For a set of 8 crystals of three elements, a candidate with an elastic constant C12 of 54.4 GPa, within 4.0 GPa, was sought. The calculations were performed with UPET 0.3.1 and PET-OMat-S, one candidate at a time. The following table lists the candidates together with their volume per atom, taken from earlier calculations.

```
candidate  structure  volume per atom (Å³)
ZnNi4Pb        P-6m2                  13.5
Hf3P2S3        P-62m                  19.6
ScInN2        P4/nmm                  12.3
VFeO3            R32                  10.6
Al2CdSe4      spinel                  23.6
Ac2ZnPb      Heusler                  33.5
Zr3Mo2N5        R-3m                  11.3
TiNb3Co8       P-4m2                  12.5
```

The choice of the next candidate was based on earlier results for crystals of three elements, according to which a larger volume per atom is mostly accompanied by a lower elastic constant C12. A value of 153.7 GPa was obtained for the first candidate, VFeO3. As the value was too high, Al2CdSe4 was taken next because of its larger volume per atom of 23.6 Å³. A value of 56.1 GPa was obtained. This crystal is therefore the one that was sought, and the search was ended.